Calculations with PBEsol in CP2K are used to find out at which share of Ca replaced by Sn the formation energy of Ca2Ta2O7 (Fd-3m) equals -3.02 eV/atom, to within 0.04 eV/atom. Calculations are possible at 0, 25, 50, 75 and 100 %. Settings in between these values are not covered.

At 75 %, the first calculation gives -2.58 eV/atom.

The result lies above the target. With only one run, the direction is not yet known, so the next run is placed at 50 %. It gives -2.79 eV/atom.

From the last two runs, a linear estimate puts the target at about 23 %. The run is made at 25 %, the nearest available setting, and gives -3.00 eV/atom.

This result is within the tolerance, so the search ends here.